Which of 11 crystals that contain hafnium has a band gap of 1.332 eV, within 0.200 eV? We calculate the band gap one candidate at a time with PBE in GPAW. Earlier calculations give the formation energy of each candidate, listed below.

| candidate | formation energy (eV/atom) |
|---|---|
| HfBe12 (I4/mmm) | -0.152 |
| Hf2Te2SeS (C2/m) | -1.112 |
| HfTi3Si6Ge2 (P2) | -0.482 |
| HfTiPb2O6 (Imm2) | -2.379 |
| HfSiO4 (I4_1/a) | -3.024 |
| HfSnO4 (R-3m) | -2.379 |
| Rb2HfCl6 (Fm-3m) | -2.042 |
| ZrHfNb2N4 (Pmm2) | -1.384 |
| HfTiV2O8 (Pm) | -2.703 |
| HfZn2O4 (spinel) | -2.110 |
| HfGe2SnO6 (P4/mmm) | -1.541 |

Earlier results for crystals that contain hafnium show that those with a higher formation energy mostly have a smaller band gap. This guides the choice of candidates.

We start with HfBe12, which gives 0.000 eV. Since the result falls short, the next pick has a lower formation energy: Hf2Te2SeS at -1.112 eV/atom, yielding 0.000 eV. Too low. Moving to a lower formation energy, we try Rb2HfCl6 (-2.042 eV/atom) and get 4.137 eV. A straight line through the last two results puts the target at a formation energy of about -1.411 eV/atom. Of the candidates left, ZrHfNb2N4 comes nearest with -1.384 eV/atom, and it gives 0.000 eV. A linear estimate based on the last two results gives a formation energy of about -1.596 eV/atom. Of the remaining crystals, HfGe2SnO6 is closest at -1.541 eV/atom, and its result is 1.427 eV. Here the search ends, since this is the crystal that was looked for.